## Finding the strain along [0001] under uniaxial stress that gives AlInO3 (R32) the wanted volume per atom

At which strain along [0001] under uniaxial stress does the volume per atom of AlInO3 (R32) reach 10.68 Å³, within 0.01 Å³? To answer this, we ran PBEsol calculations in VASP. Keep in mind that results exist only at 0, +0.75, +1.5 and +2.25 %.

The search begins at 0 %, with a result of 10.59 Å³. So far the result is too low. We know that stretching a crystal usually gives it more volume, so the search moves to +0.75 %. That run gives 10.63 Å³. A linear estimate from the last two runs points to about +1.69 %. We use +1.5 %, the closest setting available, and get 10.68 Å³. That counts as a match for the target, and the search ends here after three runs.